In this exercise, the biaxial strain in the (001) plane is varied until the strain normal to the plane of GePb4C3 (P-4m2) lies within 0.400 % of 2.715 %. The strain normal to the plane is calculated with PET-OMAD-S in UPET. Keep in mind that calculations are possible at -3, -1.5, +1.5 and +3 % only.

The first run, at -1.5 %, gives 1.913 %.

So far the result is too low, and it is known that a crystal that is stretched in a plane usually gets thinner across it. The search therefore continues with -3 % and obtains 3.968 %.

The search ends without a match. The settings -3 % and -1.5 % are next to each other among those available, and 2.715 % falls between their results, but neither result is within the tolerance. The nearest is -1.5 % at 1.913 %, and a linear interpolation puts the target at roughly -2.1 %.